Formation energy across crystals that contain lithium and the search for a target value

The question here is which of 13 crystals that contain lithium has a formation energy of -0.8126 eV/atom, within 0.1000 eV/atom. The formation energy is calculated with MACE-MPA-0 in MACE, one candidate at a time.

The table below lists the mean nearest-neighbour distance for each candidate, taken from earlier calculations.

```
candidate   structure  mean nearest-neighbour distance (Å)
NaLi4Ag3S4      P-43m                                2.624
Li2ZnSi2O6         P2                                1.730
Ca2Li2SbAs       Pmm2                                2.747
Li2GaRhO4       P-3m1                                1.860
LiSc           P4/nmm                                3.072
LiSi2N3        Cmc2_1                                1.782
LiAgO          P4/mmm                                2.100
LiAg2Sn      P4_2/mmc                                2.818
LiPb2IO6        Fm-3m                                2.123
Li4Al3GaO8         C2                                1.833
NaLiTa2O6        Cmmm                                2.088
Li3TlTe3        Pm-3m                                3.033
LiGa2Pt       Heusler                                2.665
```

Among crystals that contain lithium, a larger mean nearest-neighbour distance has mostly gone with a higher formation energy in earlier results. That helped decide which candidate to try.

1. I started with LiGa2Pt, which gave -0.6341 eV/atom.
2. Since the result is above the target, I moved to a smaller mean nearest-neighbour distance and took NaLi4Ag3S4 (2.624 Å), which gave -0.7948 eV/atom.

That matches the target of -0.8126 eV/atom within the tolerance, so this is the crystal I was looking for. It took two runs to find it.